Search for the biaxial strain in the (110) plane that gives YO (zinc blende) the wanted in-plane stress

Using GPAW 26.7.0 with PBEsol, a series of runs for YO (zinc blende) was made to locate the biaxial strain in the (110) plane that gives an in-plane stress of 4.032 GPa to within 0.400 GPa. Runs are restricted to -2, -1, +1 and +2 %.

Starting at +1 %, the calculation yields 1.985 GPa. The value obtained so far is too low. Since more stretching needs more tensile stress, the next run uses +2 %, which gives 3.930 GPa. The result meets the target of 4.032 GPa within the tolerance, which ends the search.